Crystals of space group Cm with a given formation energy

Target: a formation energy of -0.684 eV/atom (within 0.050 eV/atom) among 11 crystals of space group Cm. Candidates are calculated one at a time with SevenNet-l3i5 using SevenNet.

For each candidate, the mean nearest-neighbour distance is known from earlier calculations:

| candidate | mean nearest-neighbour distance (Å) |
|---|---|
| ZrHfTa4Nb6N12 | 2.198 |
| Hf2Si3GeN8 | 1.862 |
| Cu2GeSe3 | 2.397 |
| Al2CoNi | 2.446 |
| Ga2In4As5P | 2.562 |
| CuAgGeSe3 | 2.448 |
| MgZn3Cd2O6 | 2.027 |
| Ca2Ir2SO5 | 2.136 |
| Mg2Cd2SeS3 | 2.514 |
| Ta2Nb4S15 | 2.400 |
| Ge2Bi2Te4S | 2.742 |

In earlier results for crystals of space group Cm, those whose mean nearest-neighbour distance is larger mostly have a higher formation energy. The selection follows this rule, restricted to crystals of space group Cm.

1. Starting with Al2CoNi, the calculated formation energy is -0.603 eV/atom.
2. The result exceeds the target. Next is Ta2Nb4S15, whose mean nearest-neighbour distance is smaller at 2.400 Å, and it gives -0.695 eV/atom.

This matches the target of -0.684 eV/atom within the tolerance, so the crystal is the one looked for.